**Screening of crystals of space group Cm that contain nitrogen for a given mean nearest-neighbour distance**

The aim was to find which of 11 crystals of space group Cm that contain nitrogen has a mean nearest-neighbour distance of 2.2926 Å, within 0.0100 Å. Candidates were calculated one after another using PET-OMat-S in UPET.

The table below gives the known mean atomic mass for each candidate.

```
candidate     mean atomic mass (u)
YScAl8In2N12                 31.14
CdGe2SnN4                    54.05
AlIn6As5N2                   79.89
Sc2AlB5N8                    17.69
Sc4GaInN6                    37.37
Al3Ga2In3N8                  42.31
Al3Ga2As3N2                  47.32
Al3Ga3AsN5                   36.26
In2PN                        68.66
Ga2PN                        46.11
YScAlN3                      33.81
```

Earlier results for crystals of space group Cm that contain nitrogen show that those with a higher mean atomic mass mostly have a larger mean nearest-neighbour distance. This trend guides the choice of candidates.

1. The first calculation, for Al3Ga2As3N2, gave 2.0933 Å.
2. Since the value was below the target, we chose a crystal with a higher mean atomic mass. The choice was CdGe2SnN4, at 54.05 u, which gave 1.9503 Å.
3. CdGe2SnN4 did not follow the rule of thumb, since its result lay further from the target. The mean atomic mass is thus only a partial guide. With the result below the target, we turned to AlIn6As5N2, whose mean atomic mass of 79.89 u is higher. It yielded 2.3780 Å.
4. The last two results define a straight line that reaches the target at a mean atomic mass of about 74.73 u. The nearest remaining candidate, In2PN with 68.66 u, gave 2.2902 Å.

It is therefore the crystal that was looked for. The search required four runs.